Finding the share of Al replaced by In that gives GaAlSb2 (P3m1) a wanted lattice parameter a

The question here concerns GaAlSb2 (P3m1): what share of Al replaced by In brings its lattice parameter a to 4.46 Å, give or take 0.01 Å? Calculations with PBE, carried out in VASP, provide the answer. The settings available for the runs are limited to 0, 25, 50, 75 and 100 %.

The search opens with a run at 100 %, and the result is 4.53 Å. The first run already used a setting at one end of the available range, and its value came out too high. Only settings on one side of it are therefore left to try, so the search moves on to 75 %, which gives 4.50 Å. If the last two results are joined by a straight line, the target falls at about 42 %. The closest setting on offer is 50 %, which gives 4.46 Å. This meets the target of 4.46 Å within the tolerance, and so the search is finished.